Calculations with PET-OMat-S in UPET 0.3.1 are used to find the biaxial strain in the (0001) plane at which the density of Y3Sc2Al2N7 (R3m) comes to 5.07 g/cm³, within 0.01 g/cm³. The available runs cover -1.5, -1, -0.5 and 0 % and nothing in between.

The search opens at 0 %, where the result is 5.03 g/cm³. So far the result is too low, and stretching a crystal usually lowers its density. That points the search toward −0.5 %, where the value becomes 5.07 g/cm³. This result falls inside the tolerance, and the search stops here.